# Finding a target Young's modulus among crystals that contain indium

Among 12 crystals that contain indium, one with a Young's modulus of 83.33 GPa, within 6.00 GPa, was sought. Each candidate was calculated in turn with PET-OMat-S in UPET 0.3.1.

The table below lists the mean nearest-neighbour distance of the candidates, taken from earlier calculations.

```
candidate      structure  mean nearest-neighbour distance (Å)
InBAsP               R3m                               2.1556
InFePd6           P4/mmm                               2.7483
Al2In3Sb4As          R3m                               2.7303
TiAlInP3            P3m1                               2.4291
Y4InN5              Immm                               2.4203
ScGa3In2N6            Cm                               2.0263
In2CuSn           P4/mmm                               2.9771
GaInAsP             P3m1                               2.4649
In3AgAs2Te2        P-4m2                               2.7306
Ga4In4SbAs5P2       Fmm2                               2.5355
In2Ni3Cu2Ag         Pmm2                               2.6126
Ba2TaInO6         P4/mmm                               2.2041
```

The choice of the next candidate was guided by earlier results for crystals that contain indium: in these, a larger mean nearest-neighbour distance was mostly found together with a lower Young's modulus.

1. The search started from In2CuSn, which gave 25.26 GPa.
2. Since the value was too low, Al2In3Sb4As was calculated next, as its mean nearest-neighbour distance of 2.7303 Å was smaller. The result was 54.84 GPa.
3. The straight line through the two latest results met the target at a mean nearest-neighbour distance of about 2.4926 Å, and GaInAsP, at 2.4649 Å, was the nearest candidate left. It gave 79.56 GPa.

The search ended here, since this crystal was the one being looked for.